This memo sets out a search among 14 films with (11-20) faces for an ionisation energy of 4.779 eV within 0.090 eV, calculating one candidate at a time with LAK in VASP 6.6.1. All structures were first relaxed at the r2SCAN level. The band gap of each candidate is known from earlier calculations and is listed below.

```
candidate,crystal structure,film,band gap (eV)
AlSb(11-20),wurtzite,6.5 Å,0.907
GaInP2(11-20),P3m1,8.0 Å,2.176
SrGaSiH(11-20),P3m1,8.3 Å,0.777
GeTe(11-20),R3m,4.2 Å,0.641
PbS(11-20),P6_3mc,8.2 Å,1.615
Al3GaBiAs3(11-20),R3m,10.3 Å,0.764
Zn2BeS3(11-20),P3m1,3.7 Å,4.030
Al2GaIn2P5(11-20),R3m,6.0 Å,1.076
CdS(11-20),wurtzite,6.2 Å,2.557
ZnHgSe2(11-20),P3m1,8.3 Å,1.695
Al2GaAs2P(11-20),P3m1,7.9 Å,1.738
LaCuO2(11-20),R-3m,7.6 Å,2.251
InBiTe2(11-20),R-3m,9.0 Å,0.363
CaCd2P2(11-20),P-3m1,8.5 Å,1.236
```

In films with (11-20) faces, earlier calculations show the ionisation energy tending to be higher when the band gap is larger. Candidates are chosen with this in mind.

We began with CaCd2P2(11-20), which gives 4.621 eV. This is below the target, so a crystal with a larger band gap was chosen next: ZnHgSe2(11-20), whose band gap is 1.695 eV. It gives 5.914 eV. Being too high, this points towards a smaller band gap. The candidate PbS(11-20), with a band gap of 1.615 eV, gives 4.777 eV. That matches the target of 4.779 eV, so this is the crystal being looked for.